## Volume per atom of CsKAgBiBr6 (F-43m) as a function of biaxial strain in the (110) plane

For CsKAgBiBr6 (F-43m), the biaxial strain in the (110) plane is sought that gives a volume per atom of 35.53 Å³, with a tolerance of 0.04 Å³. All runs use PBEsol in SIESTA. The protocol allows calculations at 0, +0.75, +1.5 and +2.25 % and at no intermediate or further settings.

Starting at 0 %, the calculation yields 35.04 Å³.

At this stage the result is too low, and stretching a crystal usually gives it more volume. Setting +1.5 % is therefore run next. It gives 35.53 Å³.

That lies within the tolerance, and no further runs are needed.